### Searching crystals of space group P-3m1 for a target band gap

The search covers 9 crystals of space group P-3m1 and seeks a band gap of 1.97 eV, within 0.20 eV. The band gap of each candidate is calculated separately with HSE06@PBE in GPAW. The structures were taken from an earlier relaxation with PBE. The mean atomic mass of each candidate is already known and is listed below.

```
candidate   mean atomic mass (u)
Ba2SrHf3O9                 69.45
BaCd2As2                  102.40
SiGeO4                     27.45
TlAu3O2                   137.88
LaYAl2O6                   37.78
K2ZrWCl6                   56.60
Ag3Br2Cl                   86.48
CaCd2P2                    65.37
CdPb2S3                   103.83
```

Within crystals of space group P-3m1, earlier results link a higher mean atomic mass to a smaller value of band gap in most cases. The candidates are chosen accordingly.

The search starts with SiGeO4, whose band gap comes out as 5.62 eV. The result lies above the target. The search therefore moves to Ag3Br2Cl, whose mean atomic mass is higher at 86.48 u, and obtains 2.03 eV. This is the crystal that was looked for, and the search ends.